This memo describes a search for the pressure at which BP (zinc blende) has a volume per atom of 11.046 Å³, with a tolerance of 0.050 Å³. The calculations use r2SCAN in VASP. Calculations are available only at the following settings: 0, 5, 10 and 20 GPa.

An initial run is made at 0 GPa and gives 11.635 Å³. With the result too high, the next setting is chosen on the side indicated by physics: pressure lowers the volume per atom. The run at 5 GPa returns 11.319 Å³. A linear estimate from the last two runs places the target near 9.3 GPa. The run is therefore made at 10 GPa, the closest available setting, and gives 11.033 Å³. The result is close enough to the target, and the search stops after three runs.

The following table records all runs described above, in chronological order.

```
pressure (GPa)  volume per atom (Å³)
0                             11.635
5                             11.319
10                            11.033
```